Density of GaCu6Sb (Pmm2) and the pressure required for a given value

Which pressure gives GaCu6Sb (Pmm2) a density of 9.351 g/cm³, to a tolerance of 0.040 g/cm³? Runs with PBEsol in VASP settle the question. The settings open to calculation are restricted to 0, 5, 10 and 15 GPa.

The first calculation, at 0 GPa, yields 9.061 g/cm³.

It is known that pressure raises the density. With the current value too low, the appropriate next setting is therefore 5 GPa, giving 9.378 g/cm³.

This falls within the tolerance of the target, so the search ends.